Protocol: the strain along [010] under uniaxial stress needed for a target density of Pt3Ge2 (Cmcm)

The question is at which strain along [010] under uniaxial stress the density of Pt3Ge2 (Cmcm) reaches 14.533 g/cm³, within 0.006 g/cm³. I answer it with SevenNet-0 calculations in SevenNet. The protocol allows runs at -2.4, -1.2, 0, +1.2 and +2.4 % and at no other settings.

My first calculation is at 0 %, with a result of 14.588 g/cm³.

The result so far is too high. Since stretching a crystal usually lowers its density, I move to +2.4 %, which gives 14.531 g/cm³.

This is close enough to 14.533 g/cm³, so no further run is needed.